# Finding the biaxial strain in the (0001) plane at which GaAuTeSe (R3m) reaches a given mean nearest-neighbour distance

The task is to determine at which biaxial strain in the (0001) plane the mean nearest-neighbour distance of GaAuTeSe (R3m) comes to 2.5301 Å within 0.0007 Å. Each run is an AM05 calculation in SIESTA 5.4.2. In this exercise the calculations can be carried out only at the settings -0.5, 0, +0.5 and +1 %, so the answer must be chosen from among these values.

The first run, at 0 %, gives 2.5259 Å.

So far the value is too low. Since stretching a crystal usually moves its atoms apart, the next setting should lie on the side that corrects this, and we therefore try +1 %, which gives 2.5349 Å.

The straight line through the two latest runs meets the target at about +0.47 %. Taking the nearest available setting, +0.5 %, we find 2.5304 Å.

This is within the tolerance of the target, so the search ends here.